Which of the crystals that contain arsenic has the wanted density

Find which of 10 crystals that contain arsenic has a density within 0.200 g/cm³ of 5.224 g/cm³. Each candidate is calculated in turn, using r2SCAN in VASP. Each candidate's mean atomic mass is already available and is listed here.

```
candidate	structure	mean atomic mass (u)
VMoAs2	P3m1	74.18
CuAsF4	R-3m	35.74
Ga5In3As8	Cm	80.78
Na6BiAs	P4/mmm	52.73
RbAsF6	R-3	34.30
Zn2Sn2As3P	C2	77.99
TaNbAsP	Pm	94.94
Ga6In2SbAsP6	P1	64.41
MgGeSbAs	P1	73.40
TaNbAs4	Cm	95.59
```

Earlier results for crystals that contain arsenic show that those with a higher mean atomic mass mostly have a higher density. This guides the choice.

We begin with RbAsF6, which gives 3.849 g/cm³. Since the value falls short of the target, we choose a higher mean atomic mass: Na6BiAs (52.73 u), which gives 3.549 g/cm³. For Na6BiAs the value moved the wrong way, so the mean atomic mass is clearly not the only factor. The search carries on. Since the value falls short of the target, we choose a higher mean atomic mass: MgGeSbAs (73.40 u), which gives 4.342 g/cm³. The value is too low. Moving to a higher mean atomic mass, Ga5In3As8 (80.78 u) gives 5.402 g/cm³. This crystal therefore meets the requirement, which ends the search.